The aim is to find, among 13 tantalum-doped crystals that contain oxygen, a crystal whose change in volume per atom is 2.95 %, to within 0.10 %. Candidates are calculated one after the other using r2SCAN in the unnamed plane-wave code.

Here are the candidates together with their distance to the site's neighbours, as found in earlier calculations.

```
candidate	crystal structure	defect	mean distance to neighbours (Å)
SnO2	Pa-3	Ta-doped, cell of 24 atoms	2.0178
NbVO5	Cm	Ta-doped, cell of 28 atoms	1.9961
BiFeO3	R3c	Ta-doped, cell of 30 atoms	1.9999
BaSrZr2O6	I-42m	Ta-doped, cell of 40 atoms	2.0172
LaNbO4	I4_1/a	Ta-doped, cell of 48 atoms	1.8687
W3MoO12	P4	Ta-doped, cell of 32 atoms	1.9226
MgMoO4	C2/m	Ta-doped, cell of 24 atoms	1.8474
ReMoO6	P4mm	Ta-doped, cell of 32 atoms	1.9772
Y2O3	C2/m	Ta-doped, cell of 45 atoms	2.3000
Na2MoO4	spinel	Ta-doped, cell of 56 atoms	1.8566
Sr3V2O8	R-3m	Ta-doped, cell of 26 atoms	1.8356
CaTiO3	Pnma	Ta-doped, cell of 40 atoms	1.9746
ZrSiO4	I4_1/amd	Ta-doped, cell of 48 atoms	2.1695
```

The choice here is guided by earlier results for tantalum-doped crystals that contain oxygen, where a larger distance to the site's neighbours has mostly come with a smaller change in volume per atom.

The first candidate is Ta-doped SnO2, and its change in volume per atom comes out as 1.34 %. Since the result is below the target, a crystal with a smaller distance to the site's neighbours comes next. Ta-doped Na2MoO4, at 1.8566 Å, gives 0.64 %. This does not follow the rule of thumb: Ta-doped Na2MoO4 moves away from the target. Other factors besides the distance to the site's neighbours play a part, so more candidates are tried. Since the result is below the target, a crystal with a smaller distance to the site's neighbours comes next. Ta-doped Sr3V2O8, at 1.8356 Å, gives 3.04 %. That matches 2.95 % within the tolerance, so this crystal is the one sought, found after three runs.